The candidates are 11 crystals of space group P6_3/mmc that contain nickel. The goal is a density of states near the Fermi level of 0.713 states/eV per atom, within 0.008 states/eV per atom. We calculate the density of states near the Fermi level of one candidate after another, with WC in FLEUR MaX-R8.1. The structures come from an earlier relaxation with r2SCAN. The table below gives the known mean atomic mass of each candidate.

```
candidate  mean atomic mass (u)
Ni2Si                        48
HfNi2Sb                     104
Ni3Si                        51
Ni3Sn                        74
ZrAlNi2                      59
Ni3Sb                        74
ZrInNi2                      81
Ni3Ge                        62
ZrNi2Sn                      82
NbNi3                        67
ZrNi2Sb                      83
```

Earlier results for crystals of space group P6_3/mmc that contain nickel show that a higher mean atomic mass mostly goes with a higher density of states near the Fermi level. We use this to choose.

First candidate: Ni3Sb. Result: 0.787 states/eV per atom. The result is above the target. We pick a crystal with a lower mean atomic mass. This is ZrAlNi2, at 59 u. It gives 0.708 states/eV per atom. The result for ZrAlNi2 is 0.708 states/eV per atom. This meets the target of 0.713 states/eV per atom. The search took two runs.